Adjusting the share of Al replaced by B to reach a set Young's modulus in AlN (wurtzite)

We sought the share of Al replaced by B at which the Young's modulus of AlN (wurtzite) reaches 800 GPa to within 30 GPa, using PET-OMAD-S calculations in UPET. Runs are available at 0, 16.7, 66.7, 83.3 and 100 % and at no other settings.

We began at 83.3 %, which yielded 631 GPa. The result lies below the target. To establish the trend, a second point was calculated at 100 %, giving 814 GPa. The result is within the tolerance, and no further runs were needed. In total the search took two runs. Interpolating between the runs, exactly 800 GPa would be reached at about 98.7 %.